Here the question is at what shear strain between [110] and [001] the mean nearest-neighbour distance of NiPt3 (Cu3Au type) comes to 2.641 Å within 0.003 Å, and it is answered by PBEsol calculations run in the unnamed plane-wave code. Only the settings 0, +2.25, +4.5 and +6.75 % were accessible in the calculations.

A value of 2.705 Å is obtained in the first run, at 0 %. At the outermost setting the value already exceeded the target, which leaves settings on one side only. Of these, +2.25 % is run next, with a result of 2.683 Å.

A straight line through the last two runs reaches the target at about +6.5 %. The nearest available setting is +6.75 %, which gives 2.641 Å. That is close enough to 2.641 Å, and the search concludes after three runs.